**Matching a wanted Debye temperature among crystals with the rock-salt structure**

Here the aim is to find, among 12 crystals with the rock-salt structure, one with a Debye temperature of 357 K, within 7 K. The calculations use LDA in CP2K and cover one candidate at a time.

Earlier calculations give the mean nearest-neighbour distance for every candidate. They are listed below.

```
candidate  mean nearest-neighbour distance (Å)
YS                                        2.70
YBi                                       3.08
ScBi                                      2.94
MnTe                                      2.79
CaTe                                      3.11
PbTe                                      3.18
YSb                                       3.03
LaP                                       2.98
YSe                                       2.82
CdO                                       2.33
GeSe                                      2.76
AlN                                       2.00
```

For crystals with the rock-salt structure, a larger mean nearest-neighbour distance mostly goes with a lower Debye temperature. The search uses this as a guide.

The search starts with YBi. It gives 224 K. The result is too low. The next candidate is ScBi, with a smaller mean nearest-neighbour distance of 2.94 Å. It gives 239 K. This lies below the target. A crystal with a smaller mean nearest-neighbour distance is tried next: MnTe, at 2.79 Å. The result is 275 K. A linear estimate from the last two results places the target near a mean nearest-neighbour distance of 2.45 Å. The closest remaining candidate is CdO (2.33 Å). It gives 358 K. This crystal fits. Four runs were made in all.